Selection by transverse speed of sound among crystals of three elements

Which of 10 crystals of three elements has a transverse speed of sound of 1.688 km/s, within 0.100 km/s? The transverse speed of sound is calculated with GFN1-xTB in tblite 0.8.0, one candidate at a time.

Earlier calculations give the following values of mean nearest-neighbour distance for the candidates:

```
candidate  structure  mean nearest-neighbour distance (Å)
Ti4C3N         Pm-3m                                 2.13
Al3Ga4As7         Cm                                 2.44
B4SbP3         P-43m                                 2.02
Si5Ge5Sn2       P3m1                                 2.47
Cu6BrCl5        P31m                                 2.39
Si4SnC5          I-4                                 1.93
B5As2P3           C2                                 1.99
Al5SbP4          I-4                                 2.39
NbSi3C4        P-4m2                                 1.94
LiW6Se8          R-3                                 2.54
```

In earlier results for crystals of three elements, the transverse speed of sound is mostly lower where the mean nearest-neighbour distance is larger. Candidates are chosen accordingly. The first candidate is NbSi3C4, with a transverse speed of sound of 4.559 km/s. Too high, hence a larger mean nearest-neighbour distance. Cu6BrCl5, at 2.39 Å, gives 1.725 km/s. The result is within the tolerance, and this crystal is the one sought.